The task is to find which of 9 crystals that contain arsenic has an effective electron mass of 0.11 mₑ, within 0.01 mₑ. The effective electron mass is calculated for one candidate at a time with PBEsol in the unnamed plane-wave code.

The following table gives the band gap for each candidate, as obtained in earlier calculations.

| candidate | structure | band gap (eV) |
|---|---|---|
| AlGa2AsP2 | P3m1 | 1.205 |
| KAsO2 | R-3m | 0.475 |
| Al5Sb2As3 | Imm2 | 0.660 |
| AlGaIn4As4P2 | P1 | 0.347 |
| Zn3In3AsP2Te3 | Cm | 0.412 |
| AlGaInAs3 | C222_1 | 0.517 |
| Ba3AlAs3 | Cmce | 0.579 |
| AlGa3As2P2 | P-1 | 0.375 |
| Al3AgAs2Te2 | P-4m2 | 0.795 |

Among crystals that contain arsenic, a larger band gap has mostly gone with a larger effective electron mass in earlier results, and the search uses this to choose the next candidate. First up is AlGaIn4As4P2, with a result of 0.03 mₑ. Since the value is too low, we pick Zn3In3AsP2Te3, whose band gap is larger at 0.412 eV. The calculation gives 0.04 mₑ. From a straight line through the last two points, the target should lie near a band gap of 0.867 eV. Among the remaining candidates, Al3AgAs2Te2 (0.795 eV) is closest, and it yields 0.38 mₑ. A linear estimate based on the last two results points to a band gap of about 0.491 eV. The nearest candidate still available is KAsO2, with 0.475 eV. It gives 0.37 mₑ. At this point the search has run out of useful candidates. Based on what we have computed and on the rule we followed, the wanted crystal should have its band gap somewhere between 0.412 eV and 0.475 eV. None of the remaining candidates does. The closest we came was Zn3In3AsP2Te3, with 0.04 mₑ.